The volume per atom of GeBiSbTe4 (R3m) should come to 31.05 Å³, within 0.01 Å³. The strain along [1-100] under uniaxial stress that achieves this is sought with rev-vdW-DF2 in Quantum ESPRESSO 7.5. The available settings are -0.8, 0, +0.8 and +1.6 %, and nothing in between can be run.

A first calculation at -0.8 % returns 30.81 Å³. Because stretching a crystal usually gives it more volume, a value that is too low calls for a move toward 0 %. There the result is 30.91 Å³. The last two results, joined by a straight line, point to about +1.12 %. At +0.8 %, the closest setting, the value is 30.99 Å³. From the last two runs, a linear estimate gives roughly +1.40 %. +1.6 % is the nearest setting on offer, and it yields 31.06 Å³. Close enough to 31.05 Å³. The search stops after four runs.